**Finding the pressure that gives Sr2TiSnO6 (P4/mmm) a target lattice parameter a**

This search asks at which pressure the lattice parameter a of Sr2TiSnO6 (P4/mmm) reaches 5.581 Å, within 0.004 Å. Rigid-ion Morse calculations in LAMMPS answer it. For this question, the data set offers runs at 0, 2.5, 5 and 7.5 GPa and nowhere else.

The first run, at 0 GPa, gives 5.634 Å. The current value is too high, and pressure usually shortens the lattice parameters. The search therefore continues with 2.5 GPa, where it finds 5.607 Å. The last two runs, joined by a straight line, point to about 4.9 GPa. The closest available setting, 5 GPa, gives 5.581 Å. The result is close enough to the target, and no further run is needed.